Finding a target Young's modulus among crystals of space group R-3m

In this exercise I search 15 crystals of space group R-3m for a Young's modulus of 66 GPa, within 9 GPa, calculating one candidate at a time with PBEsol in VASP. Before starting, I list the mean nearest-neighbour distance of the candidates, which earlier calculations have already provided.

| candidate | mean nearest-neighbour distance (Å) |
|---|---|
| BaHgS2 | 2.5156 |
| K4SeS | 3.2037 |
| Sc2GaInN4 | 2.2156 |
| NaInTe2 | 3.0399 |
| AlPt | 2.6221 |
| MgGeO2 | 2.1894 |
| RbYO2 | 2.4470 |
| YAgO2 | 2.0904 |
| NaAsSe2 | 2.7689 |
| Zn3CdO4 | 2.1676 |
| Li2GaNi3 | 2.5005 |
| CeSnO4 | 2.2426 |
| Rb4ZnP2 | 2.8939 |
| SiC | 1.7509 |
| Bi4Te2Se | 3.0592 |

In earlier results for crystals of space group R-3m, the mean nearest-neighbour distance and the Young's modulus mostly move in opposite directions: a larger mean nearest-neighbour distance usually means a lower Young's modulus. I let this guide the search. Starting with MgGeO2, I find 166 GPa. Since the value is too high, I move to AlPt, whose mean nearest-neighbour distance is larger at 2.6221 Å. The result is 168 GPa. The rule of thumb fails for AlPt, whose result moved away from the target. Clearly mean nearest-neighbour distance does not decide everything. I continue. Since the value is too high, I move to NaInTe2, whose mean nearest-neighbour distance is larger at 3.0399 Å. The result is 45 GPa. From a linear estimate through the last two results, I expect the target near a mean nearest-neighbour distance of 2.9686 Å. The closest remaining candidate is Rb4ZnP2, at 2.8939 Å. It yields 20 GPa. This does not follow the rule of thumb: the result for Rb4ZnP2 is further from the target. So mean nearest-neighbour distance is not everything, and the search goes on. Since the value is too low, I move to NaAsSe2, whose mean nearest-neighbour distance is smaller at 2.7689 Å. The result is 69 GPa. This is the crystal I was looking for, so the search ends after five runs.